Finding the pressure that gives Mg6Sb3As (R-3m) a chosen lattice parameter c

This section finds the pressure at which Mg6Sb3As (R-3m) has a lattice parameter c of 11.5750 Å, within 0.0100 Å. The runs use PBEsol in SIESTA. The available runs are limited to 0, 1, 2, 3 and 4 GPa.

Starting at 3 GPa, the value is 11.4499 Å.

The result so far is too low. Since pressure usually shortens the lattice parameters, the next setting is 1 GPa. It gives 11.5689 Å.

This lies close enough to the target of 11.5750 Å. The search stops after two runs.